Here is how I searched 17 crystals of space group I-4 for a mean nearest-neighbour distance of 2.656 Å, within 0.040 Å. The runs used PBE in CP2K 2026.2, one candidate at a time. The table lists the mean atomic mass of each candidate. These values were known beforehand.

\begin{tabular}{lr}
\hline
candidate & mean atomic mass (u) \\
\hline
TiSiO4 & 23.3 \\
Cr2AgBiO8 & 45.7 \\
Ca2WSeO8 & 39.2 \\
Li2AlGaTe4 & 77.6 \\
ZnHgSiS4 & 60.3 \\
KLaZrHfO6 & 54.4 \\
SnO2 & 50.2 \\
ZnSi2GeN4 & 31.3 \\
ZrSiGe2N4 & 40.1 \\
CrAgMoBiO8 & 49.4 \\
MgZnCd2Se4 & 78.8 \\
BaRuSnPbO6 & 66.0 \\
MgCu2SiTe4 & 86.2 \\
CaMgWMoO8 & 39.3 \\
GaPO4 & 27.4 \\
SrZrTiPbO6 & 53.0 \\
Cd2SiGeAs4 & 78.2 \\
\hline
\end{tabular}

For crystals of space group I-4, earlier results show a clear trend. A higher mean atomic mass usually means a larger mean nearest-neighbour distance. So I picked candidates with that in mind. The first run was for KLaZrHfO6. It gave a mean nearest-neighbour distance of 2.193 Å. That falls short. A crystal with a higher mean atomic mass should help, so I ran MgZnCd2Se4, whose mean atomic mass is 78.8 u. It gave 2.562 Å. From the last two results, a linear estimate suggests a mean atomic mass of about 85.0 u. So I ran MgCu2SiTe4, whose mean atomic mass of 86.2 u is closest. That gave 2.630 Å. That matches 2.656 Å within the tolerance. This is the one. It took three runs.